At which share of Te replaced by S does the volume per atom of MgTe (wurtzite) come to 27.95 Å³ within 0.60 Å³? This was determined from a series of r2SCAN calculations performed with VASP 6.6.1. Runs are available at 0, 25, 50, 75 and 100 % and at no other settings.

A calculation at 75 % gives a value of 25.04 Å³. The value is too low. A further run at 25 % was needed to determine the direction of the trend, and gives 30.57 Å³. The last two values, joined by a straight line, point to about 49 %. Since 50 % is the closest available setting, it was used next and gives 27.63 Å³. As this falls within the tolerance, the search stops, having taken three runs in total.